## Adjusting the share of Ga replaced by Al to obtain the required density in GaBAsN (P-6m2)

For GaBAsN (P-6m2), the share of Ga replaced by Al is sought at which the density equals 4.407 g/cm³ within 0.050 g/cm³. The search uses PBE+D3(BJ) as implemented in Quantum ESPRESSO 7.5. The available runs are restricted to 0, 33.3, 66.7 and 100 %.

Run one is made at 33.3 % and gives 4.125 g/cm³. This is below the target, and a single run does not show which way to move, so a second run is made at 100 %. It gives 3.474 g/cm³.

On a linear estimate from the two most recent runs, the target lies near 4 %. A run at 0 %, the nearest available setting, gives 4.429 g/cm³. That lies within tolerance of the target of 4.407 g/cm³, and the search stops after three runs.